We used UPET with PET-OMAD-S to work out which strain along [001] under uniaxial stress gave Sc6CdB2Sb (P4/mmm) a mean nearest-neighbour distance of 2.4946 Å, allowing 0.0004 Å either way. Only the settings 0, +1.2, +2.4 and +3.6 % are admissible for the calculations.

Our first try was at 0 %, which came out at 2.4907 Å.

Since stretching a crystal usually moves its atoms apart, and our value was too low, we went to +1.2 % next. It came out at 2.4946 Å. This was close enough to 2.4946 Å, so no further runs were needed.